Target: a Young's modulus of 126 GPa, within 3 GPa, among 13 crystals that contain antimony. Each candidate is calculated separately with SevenNet-0 in SevenNet.

For each candidate, the volume per atom from earlier calculations is as follows.

| candidate | structure | volume per atom (Å³) |
|---|---|---|
| Ti6GaBSb | P-6 | 16.09 |
| BSbO4 | P3_121 | 12.21 |
| Al4SbAsP2 | P-42m | 23.28 |
| Na5CuSb2 | R-3m | 26.42 |
| Al2GaSb2As | P3m1 | 27.75 |
| LuNiSb | half-Heusler | 20.53 |
| Ga2In2SbP3 | Pm | 25.34 |
| MnCr2Sb3 | P-3m1 | 20.40 |
| Al4SbAs2P | P3m1 | 24.26 |
| V6SnSb | Pm-3 | 15.18 |
| Al2SbAs | Ima2 | 26.59 |
| Al3GaSb2As2 | Pm | 26.54 |
| Al2SbAs | P-4m2 | 26.55 |

Among crystals that contain antimony, a larger volume per atom mostly goes with a lower Young's modulus, according to earlier results. The choice of the next candidate follows this trend.

Starting with LuNiSb gives 94 GPa. Below target, so the next choice is Ti6GaBSb, with a smaller volume per atom of 16.09 Å³. It yields 115 GPa. By a linear estimate, the target corresponds to a volume per atom of roughly 13.76 Å³. Of those left, V6SnSb, at 15.18 Å³, is the closest and yields 126 GPa. With a deviation from 126 GPa inside the tolerance, this crystal is the one sought.